Target: a density of 6.83 g/cm³ for Li2AuP (P6_3/mmc), within 0.02 g/cm³. To get there, the biaxial strain in the (0001) plane is changed and each run is calculated in the unnamed code with PBEsol. Runs can be done only at -1.2, 0, +1.2 and +2.4 %.

At 0 % the result is 6.70 g/cm³. Current value too low. As stretching a crystal usually lowers its density, −1.2 % is the setting to try now. It gives 6.84 g/cm³. Close enough to 6.83 g/cm³. Stopped after two runs.